The biaxial strain in the (110) plane at which the density of SiC (zinc blende) reaches 3.098 g/cm³, within 0.008 g/cm³, is sought. It is determined by calculations with PBE in GPAW. The available settings are restricted to 0, +1, +2 and +3 %.

Starting at 0 %, the calculation yields 3.156 g/cm³. A value that is too high has been obtained up to this point. Given that stretching a crystal usually lowers its density, the next run is made at +2 %. The result is 3.049 g/cm³. On a straight line through the last two results the target lies near +1.1 %. This is approximated by +1 %, which gives 3.102 g/cm³. The tolerance is met, and no further runs are needed. In all, three runs were made.